We need the biaxial strain in the (100) plane that brings the band gap of Zn5CdS6 (Cm) to 1.92 eV, within 0.01 eV. Runs are made with PW91 in SIESTA. The input structures had already been relaxed using PBE. Results can be obtained only for 0, +0.8, +1.6 and +2.4 %.

First run, at 0 %: 1.95 eV.

Too high on the first run, which used an end setting. The remaining settings all lie on one side. Next: +1.6 %. Result: 1.84 eV.

The last two points, joined by a straight line, hit the target near +0.44 %. Next run: +0.8 %. Result: 1.92 eV.

This falls within the tolerance, and the search is done.